# Screening crystals that contain germanium for a given maximum zone-centre phonon frequency without LO shift

Search over 12 crystals that contain germanium for a maximum zone-centre phonon frequency without LO shift of 591 cm⁻¹, to within 20 cm⁻¹. Calculations: MACE-MPA-0 in MACE 0.3.16, one crystal at a time. Table of volumes per atom for the candidates, taken from earlier calculations:

```
candidate   structure  volume per atom (Å³)
Ge3Sn           P-6m2                26.166
Pd4SiGe          Pmmn                14.923
ZrHfGeO6         P3m1                10.549
NiPtSiGe         P4mm                14.055
Co2Ni2SiGe      P-6m2                11.221
Ni2Pd2SiGe      P-6m2                13.103
Mg3GeO4          Cmmm                10.819
Ge3Sn2C          P3m1                22.677
Mg3ZnGe2O8       R-3m                10.611
Mn3GaFe3Ge       P4mm                12.423
VSiGe            Fdd2                13.526
Ga2SiGeO7          Cm                11.372
```

In earlier results for crystals that contain germanium, a lower maximum zone-centre phonon frequency without LO shift was mostly found together with a larger volume per atom. This steers the choice.

The first crystal calculated is Mn3GaFe3Ge, giving 231 cm⁻¹.

Result below target. Next candidate ZrHfGeO6, whose volume per atom of 10.549 Å³ is smaller. It gives 584 cm⁻¹.

This is the crystal sought (target 591 cm⁻¹). Search stopped after two runs.